Wanted is the biaxial strain in the (111) plane at which the density of TaCo3 (Cu3Au type) comes to 12.968 g/cm³, give or take 0.060 g/cm³. The answer comes from calculations with PBEsol in VASP. Results can be obtained at -3, -1.5, 0, +1.5 and +3 % only.

The first run is at −1.5 % and gives 13.149 g/cm³. So far the value is too high. It is known that stretching a crystal usually lowers its density. This points to 0 % as the next setting. The result is 12.865 g/cm³. No setting meets the target. The target 12.968 g/cm³ falls between the results for −1.5 % and 0 %, which are neighbours. Both miss the tolerance. The nearer one is 0 %, at 12.865 g/cm³. Linear interpolation gives about −0.5 %.